Which pressure gives AlS (P6_3/mmc) a volume per atom of 21.3 Å³, within 0.1 Å³? To find out, we calculate the volume per atom with rVV10 in VASP at several settings. The choice is restricted to 0, 1.5, 3 and 6 GPa, since these are the only settings at which a run can be made.

The first run, at 0 GPa, gives 22.2 Å³. So far the value is too high. Physics gives a clear hint here: pressure lowers the volume per atom. Following that hint, we move to 1.5 GPa and obtain 21.3 Å³. That is close enough to the target of 21.3 Å³, so we stop.